**Which of the crystals that contain platinum has the wanted net spin moment per atom?**

This search looks among 10 crystals that contain platinum for a net spin moment per atom of 1.33 μB within 0.03 μB. Candidates are taken one by one, and each is calculated with PBEsol in Quantum ESPRESSO. The following table collects the density of states near the Fermi level of the candidates, as obtained in earlier calculations.

| candidate | structure | DOS within 0.2 eV of the Fermi level (states/eV per atom) |
|---|---|---|
| Fe2Ni3Pd2Pt | Pmm2 | 0.8 |
| NiCuPt | half-Heusler | 1.5 |
| CoNiPt | P4/nmm | 1.2 |
| Fe2CoNi2Pt3 | Cmmm | 0.6 |
| Ni2PdPt | R3m | 1.5 |
| Fe2Co3Pt3 | P4mm | 0.8 |
| MnGaPt2 | Heusler | 0.5 |
| MnNi5CuPt | Pmmm | 1.3 |
| CoNiPdPt | P2/m | 1.3 |
| MnPtAs | half-Heusler | 0.3 |

The choice is guided by earlier results for crystals that contain platinum, in which a higher density of states near the Fermi level mostly goes with a smaller net spin moment per atom.

1. First, CoNiPt is calculated, with a result of 0.92 μB.
2. The result lies below the target, so we pick Fe2Ni3Pd2Pt, whose density of states near the Fermi level of 0.8 states/eV per atom is lower. Its result is 1.18 μB.
3. A linear estimate from the last two results places the target near a density of states near the Fermi level of 0.6 states/eV per atom. The nearest remaining candidate is Fe2CoNi2Pt3 (0.6 states/eV per atom), which yields 1.30 μB.

The result is within the tolerance, so this is the crystal we were looking for.